Which crystal should we pick? The candidates are 14 crystals that contain boron. The goal is a formation energy of 0.30 eV/atom, within 0.05 eV/atom. We compute the formation energy of each candidate separately, with LDA in SIESTA. Earlier calculations give the mean nearest-neighbour distance of each candidate. They are listed below.

```json
[
  {"candidate": "GaBN2 (P-6m2)", "mean nearest-neighbour distance (Å)": 1.6848},
  {"candidate": "BN (rock salt)", "mean nearest-neighbour distance (Å)": 1.7348},
  {"candidate": "Al3B2As3P2 (R3m)", "mean nearest-neighbour distance (Å)": 2.1871},
  {"candidate": "TiBPN (P-6m2)", "mean nearest-neighbour distance (Å)": 1.8886},
  {"candidate": "Al2InB3N6 (P3m1)", "mean nearest-neighbour distance (Å)": 1.6648},
  {"candidate": "BN (NiAs type)", "mean nearest-neighbour distance (Å)": 1.7410},
  {"candidate": "BS (NiAs type)", "mean nearest-neighbour distance (Å)": 2.1876},
  {"candidate": "B2PN (P3m1)", "mean nearest-neighbour distance (Å)": 1.6810},
  {"candidate": "In3B2As3P2 (R3m)", "mean nearest-neighbour distance (Å)": 2.2718},
  {"candidate": "BP (zinc blende)", "mean nearest-neighbour distance (Å)": 1.9571},
  {"candidate": "Al2B2PN3 (Cm)", "mean nearest-neighbour distance (Å)": 1.6113},
  {"candidate": "Ga5BAs6 (P3m1)", "mean nearest-neighbour distance (Å)": 2.3451},
  {"candidate": "AlB5As6 (Amm2)", "mean nearest-neighbour distance (Å)": 1.9808},
  {"candidate": "In4BSb3As2 (R3m)", "mean nearest-neighbour distance (Å)": 2.5610}
]
```

In earlier results for crystals that contain boron, mean nearest-neighbour distance and formation energy mostly rise together. So we pick candidates by their mean nearest-neighbour distance.

The first candidate is AlB5As6. Its formation energy comes out at 0.50 eV/atom. Since the value exceeds the target, the next candidate should have a smaller mean nearest-neighbour distance. This is TiBPN, at 1.8886 Å, which yields -0.84 eV/atom. Draw a straight line through the last two results. It puts the target at a mean nearest-neighbour distance of about 1.9670 Å. Of the candidates left, BP comes nearest, at 1.9571 Å. It gives -0.47 eV/atom. So far, nothing fits. Our rule, applied to the results, narrows the mean nearest-neighbour distance to the range from 1.9571 Å to 1.9808 Å. We have no untried crystal in that range. The best we found was AlB5As6, at 0.50 eV/atom.